**Finding the pressure that gives Y8Te3SO8 (P4/mmm) a chosen density**

Using Quantum ESPRESSO 7.5 with PBEsol, runs at several values of the pressure are made until the density of Y8Te3SO8 (P4/mmm) is within 0.02 g/cm³ of 6.01 g/cm³. Runs are available only at the following settings: 0, 2, 4 and 8 GPa.

A first run at 0 GPa yields 5.77 g/cm³.
At this point the value is too low. We know that pressure raises the density. Following that, the next choice is 4 GPa, and the result is 6.02 g/cm³.
This is close enough to 6.01 g/cm³, so no further runs are needed.